**A search among crystals that contain mercury for a given effective electron mass**

Among 11 crystals that contain mercury, a crystal is sought whose effective electron mass lies within 0.020 mₑ of 0.602 mₑ. The effective electron mass is obtained candidate by candidate from GLLB-SC calculations in GPAW 26.7.0. All calculations start from structures that had previously been relaxed with PBE.

For each candidate, the band gap has been determined in earlier calculations. These values are as follows.

```json
[
  {"candidate": "MgHg2SeS2", "structure": "P3m1", "band gap (eV)": 0.83},
  {"candidate": "Na2HgO2", "structure": "I4/mmm", "band gap (eV)": 3.89},
  {"candidate": "Mg3Zn2CdHg2Te8", "structure": "C2", "band gap (eV)": 1.81},
  {"candidate": "Zn7HgSe8", "structure": "Pm", "band gap (eV)": 1.40},
  {"candidate": "MgHg3SeS3", "structure": "Pm", "band gap (eV)": 0.72},
  {"candidate": "Zn2CdHg3S6", "structure": "P3m1", "band gap (eV)": 0.95},
  {"candidate": "Be3HgS4", "structure": "P3m1", "band gap (eV)": 2.00},
  {"candidate": "MgHgF4", "structure": "Cmmm", "band gap (eV)": 4.63},
  {"candidate": "HgSe", "structure": "P3_221", "band gap (eV)": 2.01},
  {"candidate": "Zn7HgSe4S4", "structure": "Pm", "band gap (eV)": 1.99},
  {"candidate": "CdHg5Te6", "structure": "C2", "band gap (eV)": 1.05}
]
```

Within crystals that contain mercury, earlier results suggest that the effective electron mass is mostly larger where the band gap is larger. The candidates are chosen with this in mind. The first candidate is Zn2CdHg3S6, whose effective electron mass comes out as 0.097 mₑ. The result lies below the target. Accordingly, Na2HgO2 was selected, whose band gap of 3.89 eV is larger. Its calculation yielded 0.751 mₑ. The last result is too high, so a crystal with a smaller band gap was taken next: HgSe, with a band gap of 2.01 eV. It gave 0.603 mₑ. As this agrees with the target of 0.602 mₑ, the crystal in question is the one sought, found after three runs.